We're looking among 13 crystals of three elements for one with a band gap of 3.397 eV, give or take 0.100 eV. Each candidate is calculated with HSEsol in VASP, one after the other. Just so it's clear, the relaxation of the structures was done earlier, with PBE.

The table gives the mean atomic mass for each candidate, which we have already.

| candidate | structure | mean atomic mass (u) |
|---|---|---|
| KYC4 | C2/m | 29 |
| In6Sb5As | P-4m2 | 114 |
| HgSnSe2 | R-3m | 119 |
| ZrCoAs | half-Heusler | 75 |
| Cd4Te3Se | P3m1 | 114 |
| Mn3ZnF8 | P2/m | 32 |
| Mg4HfN4 | P-43m | 37 |
| ScGa3O6 | P-3m1 | 35 |
| AlGa2N3 | P-3m1 | 35 |
| Cu3I2Br | Cm | 87 |
| GaSbAs2 | P-4m2 | 85 |
| MgTiO3 | R-3 | 24 |
| TaVO5 | Pm | 45 |

The choice is guided by earlier results for crystals of three elements, in which a higher mean atomic mass mostly came with a smaller band gap.

We start with GaSbAs2, and its band gap comes out at 0.000 eV.

We're under the target, so the next candidate should have a lower mean atomic mass. MgTiO3 has 24 u, and it comes out at 5.165 eV.

A linear estimate from the last two results points to a mean atomic mass of roughly 45 u. So we take TaVO5, whose mean atomic mass is 45 u, and get 1.706 eV.

Too low. We go to a lower mean atomic mass and take KYC4, whose mean atomic mass is 29 u. That gives 3.418 eV.

This is close enough to the target of 3.397 eV, so the search can stop with this crystal.